We look among 12 crystals of space group R3m for one with a volume per atom of 25.72 Å³, within 0.80 Å³. Each candidate is calculated separately with r2SCAN in VASP.

Below is the mean atomic mass of each candidate, known before the search starts.

```
candidate   mean atomic mass (u)
Ta2Nb3V2C7                 59.04
RbIO3                      52.07
GaInAs2                    83.60
Ca2ZrHfO6                  44.59
HfNb2V2N5                  53.62
ZnIn4As4S                  85.64
Cd2TeSe                   107.85
In3B2As3P2                 65.28
AlCuTe2                    86.43
Hf2Ti2NbC5                 60.57
HfMoCN                     75.11
AlHgSbSe                  107.08
```

For crystals of space group R3m, earlier results suggest a simple rule: a higher mean atomic mass usually means a larger volume per atom. We let this rule steer the search.

The first calculation, for RbIO3, gives 18.56 Å³. As the value falls short of the target, the next candidate is chosen with a higher mean atomic mass. This is HfMoCN (75.11 u), which yields 11.09 Å³. The result for HfMoCN moved away from the target, against the rule of thumb. So the mean atomic mass is not all that counts, and we continue the search. As the value falls short of the target, the next candidate is chosen with a higher mean atomic mass. This is Cd2TeSe (107.85 u), which yields 32.01 Å³. That is too high, so the next candidate has a lower mean atomic mass: AlCuTe2, with 86.43 u. It gives 27.53 Å³. From the last two results, a linear estimate gives a mean atomic mass of about 77.78 u. Among the crystals not yet calculated, GaInAs2 is closest with 83.60 u. Its result is 25.63 Å³. The search ends here, since this is the crystal we wanted.